The aim is to find the strain along [100] under uniaxial stress at which the volume per atom of ZrHfTiN3 (Imm2) equals 10.832 Å³, within a tolerance of 0.008 Å³. The calculations use PBEsol in the unnamed code. The set of settings at which calculations were possible is limited to -1.6, -0.8, 0, +0.8 and +1.6 %.

The first calculation, at 0 %, gives 10.915 Å³.

At this stage the result is too high. It is known that stretching a crystal usually gives it more volume, and the search therefore moves to -1.6 %. This setting gives 10.832 Å³.

With this result inside the tolerance, the search is complete after two runs.